## Which crystal fits? A target Debye temperature among crystals of space group I4/mmm

The task is to find a crystal among 11 crystals of space group I4/mmm whose Debye temperature is 458 K. A deviation of 20 K is allowed. We calculate one candidate after another with PBEsol in VASP.

We start from known values. The table shows the mean nearest-neighbour distance of each candidate, taken from earlier calculations.

| candidate | mean nearest-neighbour distance (Å) |
|---|---|
| Pb4TeSe2S | 3.0008 |
| Sn4PbSe5 | 2.9674 |
| Hf3C2N | 2.2746 |
| VAl3 | 2.6442 |
| AgRu3 | 2.6689 |
| Zn3Br4F2 | 2.2314 |
| Al2Ru | 2.5823 |
| YSc2GaN4 | 2.1751 |
| BaIr2P2 | 2.5523 |
| InCuPd2 | 2.7222 |
| Sc4AlN5 | 2.1357 |

We know something about crystals of space group I4/mmm from earlier results. When their mean nearest-neighbour distance rises, their Debye temperature mostly falls. So a candidate with a larger mean nearest-neighbour distance likely has a lower Debye temperature. The first calculation is for Pb4TeSe2S. It gives 201 K. This is too low. So we pick a crystal with a smaller mean nearest-neighbour distance: AgRu3, with 2.6689 Å. It gives 453 K. The tolerance is met. We have found the crystal we were looking for.